Question: which of 12 films with (100) faces has an ionisation energy of 5.66 eV, within 0.07 eV? The ionisation energy is calculated with r2SCAN in the unnamed plane-wave code, one candidate at a time.

Earlier calculations give the band gap of each candidate:

```
candidate,crystal structure,film,band gap (eV)
MgAg2GeTe4(100),I-42m,9.5 Å,0.52
Zn2CdTe3(100),I-4m2,11.0 Å,1.94
InAg2BS4(100),I-4,8.3 Å,1.50
Al2GaInN4(100),I-4,4.5 Å,1.15
AlCu2BS4(100),I-4,7.6 Å,1.46
AlGa2As3(100),Imm2,6.0 Å,0.58
GaCuO2(100),Pna2_1,8.0 Å,0.61
YSc4N5(100),C2/m,18.8 Å,0.55
PaSb2(100),P4/nmm,8.6 Å,0.24
KLaHf2O6(100),I-42m,8.5 Å,4.13
Si5C(100),I-4m2,"7.1 Å, H-capped",0.37
Sc3GaN4(100),I4/mmm,6.7 Å,1.39
```

Guide: among films with (100) faces, earlier results link a larger band gap with a higher ionisation energy in most cases. First candidate: Sc3GaN4(100), with 3.96 eV. Too low, so next a crystal with a larger band gap: KLaHf2O6(100), at 4.13 eV. It gives 6.11 eV. The result is above the target. A smaller band gap is needed, so InAg2BS4(100) (1.50 eV) comes next and gives 5.80 eV. Too high, so next a crystal with a smaller band gap: AlCu2BS4(100), at 1.46 eV. It gives 5.69 eV. This is the crystal sought, and the search stops here after four runs.